We want the strain along [001] under uniaxial stress at which the volume per atom of ZrZn2 (cubic Laves) comes to 16.271 Å³, give or take 0.010 Å³, and we are finding it with r2SCAN in the unnamed code. Only -3, -2, -1 and 0 % are open to us as settings for the runs.

We started at 0 % and got 16.472 Å³.

Our current value is too high, and stretching a crystal usually gives it more volume. That tells us which side to search, so the next setting was -2 %, giving 16.335 Å³.

Drawing a straight line through the last two results puts the target near -2.9 %. We ran the closest available setting, -3 %, and got 16.270 Å³.

This meets the target of 16.271 Å³ within the tolerance, and the search is finished.